**Target minimum direct gap in crystals of space group R3 that contain nitrogen**

The task is to find, among 8 crystals of space group R3 that contain nitrogen, one with a minimum direct gap of 2.0 eV, within 0.1 eV. Candidates are calculated one by one with r2SCAN in the unnamed code.

The mean atomic mass is known for every candidate. It is given below:

| candidate | mean atomic mass (u) |
|---|---|
| Ga5InN6 | 46 |
| AlGa5N6 | 38 |
| Sc3GaIn2N6 | 43 |
| AlIn2N3 | 50 |
| AlGa2N3 | 35 |
| Y2Sc3GaN6 | 39 |
| ScGa5N6 | 40 |
| AlB2N3 | 15 |

Earlier work on crystals of space group R3 that contain nitrogen links mean atomic mass to minimum direct gap. A higher mean atomic mass mostly comes with a smaller minimum direct gap. The choice of candidates follows this.

The search begins with Ga5InN6. The result is 1.8 eV. This is too low. The next candidate should have a lower mean atomic mass. Sc3GaIn2N6, at 43 u, gives 2.0 eV. This crystal meets the target. No further candidates are needed.